## Finding the volume per atom that gives Sr (bcc) the wanted pressure

At which volume per atom does the pressure of Sr (bcc) reach −0.4 GPa, within 0.1 GPa? We answer this with calculations using revPBE in the unnamed plane-wave code. We can only run the calculations at the following settings: 50.218, 52.501, 54.784, 57.066, 59.349, 61.632 and 63.913 Å³. Values in between are not available.

At 54.784 Å³, the first calculation gives 0.5 GPa.

The current result is too high. We can use what we know, namely that a smaller volume means a higher pressure, to pick 59.349 Å³ as the next setting. It gives −0.4 GPa.

This result is within the tolerance, and we are done after two runs.